Biaxial strain in the (0001) plane as a control on the strain normal to the plane of Li2TaNbO6 (R-3)

The target is a strain normal to the plane of 1.696 % for Li2TaNbO6 (R-3), within 0.200 %. We calculate with PBEsol in Quantum ESPRESSO to locate the biaxial strain in the (0001) plane that gives it. Runs are available at -2.4, -1.2, +1.2 and +2.4 % and at no other setting.

The search begins at +1.2 %, which gives -0.854 %. It is known that a crystal that is stretched in a plane usually gets thinner across it. As the present result is too low, the search continues with -2.4 % and finds 1.785 %. That meets the target of 1.696 % within the tolerance, and the search stops after two runs.